## Finding the pressure that gives Sb2Te3 (C2/m) a chosen volume per atom

The aim is to find the pressure that gives Sb2Te3 (C2/m) a volume per atom of 29.6 Å³, to within 0.1 Å³. Runs with PBE+D3(BJ) in VASP settle the question. Runs are available only at the following settings: 0, 0.5, 1, 1.5 and 2 GPa.

The first run, at 0 GPa, gives 30.8 Å³. The value so far is too high. Since pressure lowers the volume per atom, the next setting to try is 0.5 GPa, and it gives 30.4 Å³. From a straight line through the two latest results, the target should be reached at roughly 1.50 GPa. At 1.5 GPa, the nearest setting available, the result is 29.6 Å³. The result lies within the tolerance, and the search is finished.